The question here is which pressure brings the lattice parameter c of Al2NCl (P3m1) to 32.1626 Å, within 0.2000 Å. We answer it with rVV10 calculations in the unnamed code. The possible settings are 0, 2, 4 and 8 GPa. Runs at other values are not an option.

At 0 GPa, the first calculation comes out at 34.4448 Å. The value so far is too high. Since pressure usually shortens the lattice parameters, the next setting to try is 2 GPa, which gives 32.1745 Å. This meets the target of 32.1626 Å within the tolerance, so no further runs are needed. In all, the search took two runs.